## Finding the pressure that gives Ti2FeSe2S2 (C2/m) a chosen density

For Ti2FeSe2S2 (C2/m), the density should reach 5.35 g/cm³, within 0.04 g/cm³. The task is to find the pressure at which this happens. Each run is a PBE calculation in CP2K. Results can be computed for 0, 5, 10 and 20 GPa, but not for any other setting.

I started at 20 GPa. This gives 6.18 g/cm³. So far the result is too high. Since pressure raises the density, the next setting should be 10 GPa. The run with 10 GPa gives 5.82 g/cm³. The last two runs define a straight line. This line reaches the target at roughly -3.1 GPa. The run at the nearest setting, 0 GPa, gives 5.36 g/cm³. This result is within the tolerance of the target. The search ends here.